Which of 12 sheets that contain sulfur has an interlayer binding energy of 0.10 J/m², within 0.01 J/m²? Candidates are calculated one at a time, using LDA in GPAW 26.7.0.

Each candidate has a layer spacing from earlier calculations. These are listed below.

\begin{tabular}{lrr}
\hline
candidate & form & layer spacing (Å) \\
\hline
HfSeS & parallel, Se over S & 6.45 \\
WTeS & turned 180°, S over a hollow & 6.64 \\
WSeS & parallel, S over Se & 6.96 \\
GeSeS & turned 180°, S over S & 5.77 \\
SnS2 & turned 180°, S over S & 6.60 \\
HfTeS & parallel, Te over S & 6.85 \\
ZrS2 & parallel, S over a deeper S & 5.65 \\
Ga2SeS & parallel, S over Se & 8.46 \\
NbS2 & turned 180°, S over a hollow & 5.71 \\
WS2 & parallel, S over W & 6.05 \\
TaS2 & parallel, S over Ta & 5.92 \\
In2SeS & turned 180°, S over Se & 8.85 \\
\hline
\end{tabular}

Earlier results cover sheets that contain sulfur. In these, the interlayer binding energy is mostly lower where the layer spacing is larger. The search uses this as a guide.

The opening candidate, WS2, yields 0.19 J/m². The result exceeds the target. So the search moves to a larger layer spacing, picking HfTeS (6.85 Å). The result is 0.10 J/m². This is the crystal sought. The search ends after two runs.